Which strain along the line at right angles to a shortest lattice vector under uniaxial stress gives SnO2 (single layer) an electron affinity of 5.14 eV within 0.01 eV? Calculations with HSE06 in VASP answer this. Before these calculations, the structures were relaxed with PBEsol. Runs are restricted to -1, 0, +1 and +2 %, with no intermediate settings possible.

The first run, at 0 %, gives 5.17 eV. This is too high, and one run does not show which way to go. A second run at +2 % gives 5.24 eV. A linear estimate from the last two points gives about -0.9 %. The closest setting available, -1 %, gives 5.14 eV. That matches the target of 5.14 eV within the tolerance, and the search stops here.